**Tuning the in-plane stress of AlIn5N6 (P3m1) through the biaxial strain in the (0001) plane**

The aim of this part of the work was to locate the biaxial strain in the (0001) plane for which the in-plane stress of AlIn5N6 (P3m1) equals 3.556 GPa within a tolerance of 0.400 GPa. The calculations were carried out with PBE in Quantum ESPRESSO. Since runs are possible only at -1.5, -0.75, +0.75 and +1.5 %, the answer is restricted to these values.

We began at -1.5 %, where the calculation yields -3.921 GPa. It is known that more stretching needs more tensile stress. As the current result was too low, this pointed to -0.75 % as the next setting, and the run there gave -1.910 GPa.

A straight line through the last two results reaches the target at about +1.29 %. The nearest available setting is +1.5 %, which gives 3.557 GPa. The result is thus within the tolerance, and the search concluded after three runs in total.